Screening crystals that contain yttrium by mean nearest-neighbour distance

Target: a mean nearest-neighbour distance of 3.080 Å, within 0.020 Å. Candidates: 10 crystals that contain yttrium. Each is calculated in turn with PBE+D3(BJ), using GPAW 26.7.0.

Already known for every candidate is its mean atomic mass:

| candidate | structure | mean atomic mass (u) |
|---|---|---|
| YScCl6 | R3 | 43.3 |
| YTaBr3Cl5 | P1 | 68.7 |
| YCl | R-3m | 62.2 |
| YI3 | R-3 | 117.4 |
| YTe3 | Cmcm | 117.9 |
| Y2SeS2 | P-3m1 | 64.2 |
| YVSe4 | P-6m2 | 76.0 |
| Y5AsTe3Se3 | P3m1 | 94.9 |
| YTaBr7F | P1 | 84.8 |
| YBiTe3 | R3m | 136.1 |

The choice uses a trend from earlier results for crystals that contain yttrium: where the mean atomic mass is higher, the mean nearest-neighbour distance is mostly larger. YScCl6 is calculated first and gives 2.511 Å. The result is below the target. A higher mean atomic mass is needed, so YTe3 (117.9 u) comes next and gives 3.091 Å. This is the crystal sought, and the search stops here after two runs.